**Search for a target band gap among crystals of three elements**

Which of 10 crystals of three elements has a band gap of 3.11 eV, within 0.10 eV? The band gap is calculated with WC in FLEUR MaX-R8.1, one candidate at a time. Before these calculations, all structures had been relaxed with PBE. Known values of the mean atomic mass for all candidates are given below.

```
candidate                  mean atomic mass (u)
NaNbO3 (R3m)                               32.8
Mg4ZnO5 (Immm)                             24.3
Cd4Se3S (Pm-3m)                            89.8
Cd4Te3Se (P-43m)                          113.9
Si5SnC6 (P3m1)                             27.6
Y2Si2O7 (C2/m)                             31.5
TaV3C4 (P-6m2)                             47.7
MgSnO3 (R-3)                               38.2
Sr3Zr2O7 (I4/mmm)                          46.4
RuPbO3 (cubic perovskite)                  71.3
```

The choice among crystals of three elements is guided by earlier results. Within crystals of three elements, a higher mean atomic mass mostly comes with a smaller band gap.

First, Si5SnC6 is calculated: 0.74 eV. Since the value is below the target, Mg4ZnO5 is chosen for its lower mean atomic mass of 24.3 u. Its result is 3.05 eV. This crystal satisfies the target, and no further candidates are needed.